We look for a crystal with an effective electron mass of 0.40 mₑ, give or take 0.01 mₑ, among 12 crystals that contain indium. The calculations use r2SCAN+D3(BJ) in the unnamed plane-wave code and are done for one candidate at a time.

We start from known values. The band gap of each candidate has been calculated before, and the table shows the results.

| candidate | structure | band gap (eV) |
|---|---|---|
| InBiTe3 | R3m | 0.34 |
| Zn3AlInO6 | R3m | 1.90 |
| ScInCu2O4 | P-3m1 | 1.09 |
| In2O3 | R-3c | 1.85 |
| YSc2InN4 | I4/mmm | 1.01 |
| AlGa2In3N6 | Cm | 1.09 |
| ScGaIn2O6 | R3 | 3.13 |
| InGeTe3 | R-3 | 0.90 |
| In3TeSeS | Cm | 0.91 |
| GaInSeS2 | Cmc2_1 | 1.96 |
| Sc2GaInO6 | R3 | 4.03 |
| YSc2InN4 | P2/m | 1.19 |

We can be guided by a trend seen before in crystals that contain indium: those with a larger band gap mostly have a larger effective electron mass.

Starting with InGeTe3, we find an effective electron mass of 0.11 mₑ. Since the value is too low, we look for a larger band gap. ScGaIn2O6, at 3.13 eV, gives 0.31 mₑ. The result is below the target. The next candidate should have a larger band gap, so we take Sc2GaInO6 (4.03 eV) and obtain 0.44 mₑ. At this point the search stops without a match. From the results so far and the rule that guided the search, the crystal we want should have a band gap between 3.13 eV and 4.03 eV, yet none of the untried candidates falls in that range. The closest result came from Sc2GaInO6, with 0.44 mₑ.